Target: band gap of 5.744 eV for SiO2 (P3_121), within 0.010 eV. Setting to vary: biaxial strain in the (0001) plane. Calculations with PBE in VASP. We can compute at -2, -1, 0, +1 and +2 % and at no other settings.

Initial setting 0 %. Got 5.671 eV.

Value too low so far. Direction unknown, so tried +2 %. Got 5.552 eV.

From a straight line through the last two results: about −1.2 %. Nearest setting, −1 %, gives 5.719 eV.

Good direction. Not enough. Tried −2 %: 5.767 eV.

−2 % and −1 % are neighbours, and the target of 5.744 eV falls between their results. Neither is close enough. The search ends without a match. Best is −2 %, at 5.767 eV. Linear interpolation gives about −1.5 % for the target.